Calculations with PBEsol in VASP, done one candidate at a time, were used to find which of 11 crystals of space group P3 has an effective electron mass of 0.43 mₑ, within 0.02 mₑ. Each candidate already has a calculated minimum direct gap from earlier work. These are the values:

```
candidate,minimum direct gap (eV)
YGaIn4N6,0.741
SiGeSn2O8,2.741
TiSi2GeO8,4.489
BaLi2MgAsPO8,4.340
ScGaIn4N6,0.864
Sc2AlGa3PN5,2.281
HfSi2GeO8,4.589
HfSiGe2O8,4.293
ZrSi2GeO8,4.634
Ba3Si6N4O9,4.613
HfSi3O8,5.091
```

Among crystals of space group P3, a larger minimum direct gap has mostly gone with a larger effective electron mass in earlier results, so the search uses that. The first run, for ZrSi2GeO8, gives 0.70 mₑ. Too high, so next a crystal with a smaller minimum direct gap: HfSiGe2O8 (4.293 eV), which gives 0.68 mₑ. Above target, so the next candidate has a smaller minimum direct gap: SiGeSn2O8 at 2.741 eV. It gives 0.50 mₑ. Fitting a line through the last two results gives a minimum direct gap of roughly 2.137 eV. Of the remaining crystals, Sc2AlGa3PN5 comes closest with 2.281 eV, and gives 0.44 mₑ. That is close enough to 0.43 mₑ to be within the tolerance, so this crystal is the one sought.